Finding the biaxial strain in the (001) plane at which Os2Si3 (Pbcn) reaches a target minimum direct gap

The question is at which biaxial strain in the (001) plane the minimum direct gap of Os2Si3 (Pbcn) reaches 2.566 eV, within 0.020 eV. This can be answered with calculations using PBE0@PBE in GPAW. All structures used here come from an earlier relaxation with PBEsol. Only the following settings can be run: -1.5, 0, +1.5 and +3 %.

At 0 % the result is 2.164 eV. The result falls short of the target, but one point gives no direction. A run at -1.5 % gives 1.760 eV. A linear estimate based on the last two runs suggests +1.5 %. The closest setting is +1.5 %, and the calculation there gives 2.499 eV. That moved in the right direction but not far enough. Going further, to +3 %, gives 2.561 eV. This result is close enough to 2.566 eV, and the search ends after four runs.